Calculations with r2SCAN in GPAW 26.7.0 are run on one candidate at a time to find which of 11 crystals that contain tantalum has a density of states near the Fermi level of 0.24 states/eV per atom, within 0.02 states/eV per atom. Each structure had first been relaxed with PBE. Listed below is the mean atomic mass of each candidate, known beforehand.

\begin{tabular}{lrr}
\hline
candidate & structure & mean atomic mass (u) \\
\hline
TaVO4 & Cmmm & 49 \\
TiTa2C3 & P-3m1 & 74 \\
HfTa2C3 & P-3m1 & 96 \\
Ta2AgAu & Pmmm & 167 \\
TaAl & R-3m & 104 \\
Ta2GaC & P6\_3/mmc & 111 \\
HfTaWC3 & Imm2 & 97 \\
TaCu & R-3m & 122 \\
BaTaO3 & cubic perovskite & 73 \\
TaReB & Fmmm & 126 \\
TaC & rock salt & 96 \\
\hline
\end{tabular}

Earlier results suggest that, within crystals that contain tantalum, the density of states near the Fermi level is mostly higher where the mean atomic mass is higher. This informs the next choice. Starting with TaC, the calculated density of states near the Fermi level is 0.31 states/eV per atom. That is too high. The next candidate has a lower mean atomic mass: TiTa2C3 (74 u), which gives 0.31 states/eV per atom. As the value is above the target, BaTaO3 is chosen next for its lower mean atomic mass of 73 u. It yields 0.25 states/eV per atom. Close enough to 0.24 states/eV per atom, so this crystal is the one looked for.